A maximum zone-centre phonon frequency without LO shift to order: choosing from crystals of space group Immm

Which of 11 crystals of space group Immm has a maximum zone-centre phonon frequency without LO shift of 469 cm⁻¹, within 20 cm⁻¹? I calculated the maximum zone-centre phonon frequency without LO shift with r2SCAN in the unnamed plane-wave code, one candidate at a time.

Here is the volume per atom of each candidate, as found in earlier calculations.

| candidate | volume per atom (Å³) |
|---|---|
| Hf2GeSnO8 | 11.636 |
| ZrTiSi2O8 | 9.700 |
| PdW2B2 | 11.309 |
| Li2PdS2 | 18.309 |
| KIn2Cl3 | 32.120 |
| KAg2Cl3 | 24.081 |
| Al3In2N5 | 10.166 |
| TiSn3O8 | 11.680 |
| Y3In2N5 | 13.918 |
| HfTiGe2O8 | 10.431 |
| NbCu2 | 13.697 |

Among crystals of space group Immm, earlier results suggest that a larger volume per atom mostly goes with a lower maximum zone-centre phonon frequency without LO shift. That gave me a way to choose. I started with Al3In2N5, which gives 748 cm⁻¹. That is too high, so next comes a crystal with a larger volume per atom: Li2PdS2, with 18.309 Å³. It gives 466 cm⁻¹. So this is the crystal the search was meant to find.